# Searching over the share of Rb replaced by K for a wanted mean nearest-neighbour distance of Rb2NiO2 (I4/mmm)

We look for the share of Rb replaced by K at which Rb2NiO2 (I4/mmm) has a mean nearest-neighbour distance of 2.1351 Å. A result within 0.0030 Å of this counts as a match. All runs use PBE in the unnamed plane-wave code. The settings available to us are limited to 0, 25, 50, 75 and 100 %, so the search has to stay within these values.

The search starts at 0 %, where the result is 2.1814 Å.
With 50 %, the next run gives 2.1480 Å. We chose this setting because the first run, made at one end of the range, gave a value that was too high, which leaves only the settings on one side.
If we draw a straight line through the last two results, it meets the target at roughly 69 %. We take the closest available setting, 75 %, and get 2.1344 Å.
This is close enough to the target of 2.1351 Å, so the search ends after three runs.